Calculations with PBE in VASP were used to find the biaxial strain in the (110) plane that brings the mean nearest-neighbour distance of Zn2SeS (P-4m2) to 2.405 Å within 0.001 Å. The computed settings are restricted to -1.5, -0.75, 0, +0.75 and +1.5 %.

The initial calculation at 0 % yields 2.400 Å. The result is too low. The side of the next step is fixed by the fact that stretching a crystal usually moves its atoms apart, and the run at +0.75 % gave 2.405 Å. This value lies within the tolerance of the target, and the search stops here.